Selecting from crystals of space group Cm by band gap

Using GPAW with PBEsol, we screen 11 crystals of space group Cm one by one for a band gap of 0.56 eV within 0.10 eV. Structures were relaxed beforehand with PBE.

Known values of mean atomic mass for all candidates are given below.

```
candidate      mean atomic mass (u)
GaIn5As4P2                    83.79
Ga3As2P                       65.00
WMoPb4O10                     79.29
ScAlO3                        23.99
Zn2Cd3S5                      62.83
AlGa3Sb3P                     79.05
Al3Ga2Sb5                     82.92
Zn3Be2Te3S2                   66.11
Zn3Hg2Te2Se2S                104.25
GaIn2Sb2As                   102.97
YAlGaN3                       37.94
```

The choice is guided by earlier results for crystals of space group Cm: those with a higher mean atomic mass mostly have a smaller band gap.

Zn3Hg2Te2Se2S is tried first, with a band gap of 0.00 eV.

To raise the result, the next candidate has a lower mean atomic mass: GaIn5As4P2 at 83.79 u, yielding 0.00 eV.

Too low. A lower mean atomic mass is needed, so Zn3Be2Te3S2 (mean atomic mass 66.11 u) is calculated, giving 0.42 eV.

A straight line through the last two results puts the target at a mean atomic mass of about 60.22 u. Of the remaining candidates, Zn2Cd3S5 (62.83 u) comes nearest and gives 1.17 eV.

To lower the result, the next candidate has a higher mean atomic mass: Ga3As2P at 65.00 u, yielding 0.57 eV.

This is the crystal sought, found after five runs.